**Li16Nb2N8O (R-3): setting the minimum direct gap by biaxial strain in the (0001) plane**

The question is which biaxial strain in the (0001) plane brings the minimum direct gap of Li16Nb2N8O (R-3) to 4.604 eV, within 0.006 eV. Calculations with HSE06@PBE in GPAW answer it. These calculations start from structures relaxed with PBE. The set of possible settings is limited to -1.6, -0.8, 0, +0.8 and +1.6 %.

At 0 %, the first result is 4.634 eV. That is too high. The direction is not yet clear, so a second run follows at +0.8 %. It gives 4.603 eV. The value falls inside the tolerance. The search took two runs in all. For an exact 4.604 eV, interpolation between runs suggests about +0.774 %.